This search finds the strain along [0001] under uniaxial stress for which Zr3Si5C8 (P3m1) reaches a band gap of 0.66 eV, with a tolerance of 0.01 eV. Runs use LDA in CP2K. Crystal structures were relaxed beforehand with PBE. The available settings are limited to -1, 0, +1 and +2 %. No other values can be run.

The first run, at 0 %, gives 0.73 eV. The value is above target. To find the direction, the next run is at +2 %: 0.67 eV. The target is met within the tolerance, which ends the search.